## Tuning Cs2PbO3 (Cmc2_1) to a chosen band gap by varying the strain along [001] under uniaxial stress

The question here is at which strain along [001] under uniaxial stress the band gap of Cs2PbO3 (Cmc2_1) reaches 1.529 eV, within 0.009 eV. We answer it with PBE calculations in GPAW. Runs can be done at -1, 0, +1 and +2 %, but not at any setting in between or beyond.

A first calculation at 0 % yields 1.502 eV.

The value is below the target, but one run alone cannot tell us which way to move. A second run at +2 % gives 1.405 eV.

A straight line through the last two runs reaches the target at about −0.6 %. The nearest available setting is −1 %, which gives 1.548 eV.

No setting hits the target. The target of 1.529 eV lies between the results for −1 % and 0 %, which are neighbouring settings, but neither is close enough. The nearest is −1 % with 1.548 eV. A straight line between the two results reaches the target at about −0.6 %.